# Pressure needed to reach a target mean nearest-neighbour distance in Sn3SeS5 (P3m1)

We look for the pressure at which the mean nearest-neighbour distance of Sn3SeS5 (P3m1) equals 2.5891 Å, allowing a tolerance of 0.0005 Å. The answer comes from calculations with r2SCAN+rVV10 in VASP. The runs were limited to 0, 0.5, 1 and 1.5 GPa, and any answer has to be chosen from among these settings.

A first calculation at 0.5 GPa yields 2.5856 Å.

The value so far is too low. Since pressure usually brings the atoms closer together, the next setting to try is 0 GPa, which gives 2.5888 Å.

This is within the tolerance, so the search ends here.